The question here is which of 9 crystals that contain tin reaches a band gap of 1.1 eV, within 0.1 eV. Candidates are calculated one after the other with RPBE, using VASP. The crystal structures had been relaxed with PBEsol before these calculations were made. The table below lists the mean atomic mass of each candidate, which was known before the search began.

| candidate | mean atomic mass (u) |
|---|---|
| Si7Sn5 (Cm) | 66 |
| GeSnSb4Se8 (Cm) | 94 |
| CoNi3Sn4 (R3) | 89 |
| ZnCdSnO4 (Pmc2_1) | 51 |
| InAu2Sn2Pb (R3m) | 159 |
| ZnCdSn2O6 (R3) | 51 |
| Ge3Sn (R3m) | 84 |
| SiGe2SnO8 (P-1) | 35 |
| SnO2 (rutile) | 50 |

Among crystals that contain tin, earlier results suggest that the band gap mostly falls as the mean atomic mass rises. The search uses this to choose the next candidate.

SiGe2SnO8 is calculated first, with a result of 1.9 eV. That is above the target. The next candidate therefore has a higher mean atomic mass: Ge3Sn, at 84 u, which gives 0.0 eV. Too low, so the next choice is SnO2, whose mean atomic mass is lower (50 u). The result is 1.1 eV. With this result the search is complete. It took three runs in total.